Here the task is to find which biaxial strain in the (001) plane gives Th2BrN2Cl (P2_1/m) a band gap of 2.59 eV, within 0.02 eV, and r2SCAN+rVV10 calculations in the unnamed plane-wave code do the work. What we have to work with is a fixed set of settings, namely -3, -1.5, 0, +1.5 and +3 %.

Our opening run at −1.5 % yields 2.70 eV. Too high, but one run alone doesn't show the direction, so we try −3 % next and get 2.60 eV. This lands close enough to 2.59 eV, so we are done after two runs.